The task is to find, among 12 crystals that contain sulfur, a crystal with a transverse speed of sound of 2.68 km/s, give or take 0.08 km/s. We compute the candidates one by one with PBE in the unnamed code.

The table lists the known mean atomic mass of every candidate.

| candidate | structure | mean atomic mass (u) |
|---|---|---|
| Cd6TeSe2S3 | Cm | 88 |
| Zn2Cr3AlS8 | R-3m | 41 |
| Pb3Te2S | P-3m1 | 151 |
| ZrSn3S8 | R-3m | 59 |
| Li4Ag4SO3 | Imm2 | 45 |
| Cd2HgSe2S | I-4m2 | 103 |
| Ga2TeS2 | P1 | 66 |
| Ag3SI | R3 | 97 |
| Li3SI | R3 | 36 |
| Nb2S5 | I4/mmm | 49 |
| CeS | rock salt | 86 |
| CsS2O6 | R-3m | 33 |

Among crystals that contain sulfur, mean atomic mass and transverse speed of sound mostly move in opposite directions: a higher mean atomic mass tends to mean a lower transverse speed of sound. This guides our choice.

For Pb3Te2S, the first candidate, the transverse speed of sound is 1.79 km/s. Too low. Next is Cd2HgSe2S, whose mean atomic mass is lower, at 103 u. The result is 1.60 km/s. The result for Cd2HgSe2S moved away from the target, against the rule of thumb. So the mean atomic mass is not all that counts. We continue. Since the result is too low, the next candidate has a lower mean atomic mass: Nb2S5, at 49 u, giving 2.73 km/s. That is the crystal we were after. The search ends.